Which of 8 crystals of the WC type has a Fermi velocity of 3.24 ×10⁵ m/s, within 0.30 ×10⁵ m/s? The Fermi velocity is computed one candidate at a time with PBE in FLEUR. Geometries come from an earlier relaxation with LDA. Each candidate's mean atomic mass is known in advance:

| candidate | mean atomic mass (u) |
|---|---|
| MgZn | 44.84 |
| AlCu | 45.26 |
| YSc | 66.93 |
| NbCu | 78.23 |
| TiCu | 55.71 |
| LuY | 131.94 |
| TaCu | 122.25 |
| BeAl | 18.00 |

The choice uses a trend from earlier results for crystals of the WC type: where the mean atomic mass is higher, the Fermi velocity is mostly lower.

I started with TaCu. Its Fermi velocity comes out as 4.91 ×10⁵ m/s. Above the target. A higher mean atomic mass is tried with LuY (131.94 u), which gives 3.10 ×10⁵ m/s. So this one matches 3.24 ×10⁵ m/s, and the search ends here.